The target is a basal-plane product of resistivity and mean free path of 5.172 ×10⁻¹⁶ Ω m² for Ru (hcp), with a tolerance of 0.005 ×10⁻¹⁶ Ω m², and the setting to be varied is the pressure. The calculations are done with PBE in VASP 6.6.1. The calculations are possible at the settings 0, 2.5, 5, 7.5 and 10 GPa and at no others.

At 0 GPa, the first run gives a value of 5.216 ×10⁻¹⁶ Ω m². With the first run at an extreme setting and its value too high, all remaining choices lay on one side. Of these, 5 GPa was taken next. Its result was 5.158 ×10⁻¹⁶ Ω m². The target is enclosed by the runs at 0 GPa and 5 GPa. A calculation at 2.5 GPa, which lies between them, gives 5.183 ×10⁻¹⁶ Ω m². Between the neighbouring settings 2.5 GPa and 5 GPa, the result passes through the target of 5.172 ×10⁻¹⁶ Ω m², but neither setting itself lies within the tolerance. A straight line between their results suggests the target would be reached at about 3.6 GPa. The closest actual result is that of 2.5 GPa, namely 5.183 ×10⁻¹⁶ Ω m².